# Adjusting pressure to reach a target mean nearest-neighbour distance in Hf5Nb3 (Pm)

At which pressure does Hf5Nb3 (Pm) have a mean nearest-neighbour distance of 2.7405 Å, to within 0.0040 Å? Calculations with LDA in VASP are used to answer this. At present, the calculations can be carried out at 0, 5, 10, 15 and 20 GPa only.

A first run at 0 GPa comes out at 2.7834 Å.

So far the result is too high. It is known that pressure usually brings the atoms closer together. Following this, the search moves to 10 GPa and obtains 2.7388 Å.

With 2.7388 Å at 10 GPa, the target of 2.7405 Å is met after two runs.